**Searching crystals of space group I-4m2 that contain sulfur for one with the wanted effective electron mass**

To find which of 12 crystals of space group I-4m2 that contain sulfur has an effective electron mass within 0.005 mₑ of 0.115 mₑ, I calculated the candidates in turn with PBEsol, using VASP 6.6.1.

The table below lists the band gap of each candidate, which I took from earlier calculations.

\begin{tabular}{lr}
\hline
candidate & band gap (eV) \\
\hline
Zn3Te2S & 1.0 \\
Mg5Se4S & 2.6 \\
MgHg2S3 & 0.5 \\
Mg5TeS4 & 1.6 \\
MgZn2S3 & 2.4 \\
KCdCuS2 & 0.9 \\
MgCd2S3 & 1.6 \\
Cd7Se2S5 & 0.8 \\
Cd5TeS4 & 0.4 \\
Zn3Se2S & 1.4 \\
Cd3Te2S & 0.5 \\
Cd3Se2S & 0.6 \\
\hline
\end{tabular}

Earlier results for crystals of space group I-4m2 that contain sulfur show that those with a larger band gap mostly have a larger effective electron mass, so I used that to guide my choice.

The first candidate was Cd3Te2S. Its effective electron mass is 0.058 mₑ. As the last result was too low, the search moved to a larger band gap and took Zn3Te2S (1.0 eV), giving 0.104 mₑ. Too low. Next I took Mg5TeS4, whose band gap is larger (1.6 eV), and got 0.258 mₑ. That was too high. I tried Zn3Se2S next, with a band gap of 1.4 eV, which is smaller, and found 0.115 mₑ. So this one fits, and I did not need to look further.